**Finding the pressure that gives MgZn2O3 (P6_3mc) a set density**

At which pressure does MgZn2O3 (P6_3mc) reach a density of 5.0 g/cm³, within 0.1 g/cm³? PW91 calculations in SIESTA 5.4.2 answer this. The search is restricted to the settings 0, 3, 6 and 12 GPa.

The run at 0 GPa comes out at 4.6 g/cm³.

The value is too low. Since pressure raises the density, the next setting is 6 GPa, which gives 4.8 g/cm³.

A straight line through the last two runs reaches the target near 12.0 GPa. The nearest available setting, 12 GPa, gives 5.0 g/cm³.

This is within the tolerance of the target, so the search ends.